To settle which biaxial strain in its plane yields an ionisation energy of 5.50 eV for Bi5SbTe8Se (single layer), within 0.01 eV, a series of r2SCAN calculations was run in VASP. Because runs can only be performed at -2, -1, 0, +1 and +2 %, the question comes down to choosing among these settings.

At 0 %, the opening run comes out at 5.45 eV. Too low, then. With just one result there is no telling which way to turn, so the search tries -2 % next and obtains 5.32 eV. A straight line through the last two runs reaches the target at about +0.8 %. The nearest available setting is +1 %, which gives 5.50 eV. That is within the tolerance, so the search ends there, after three runs.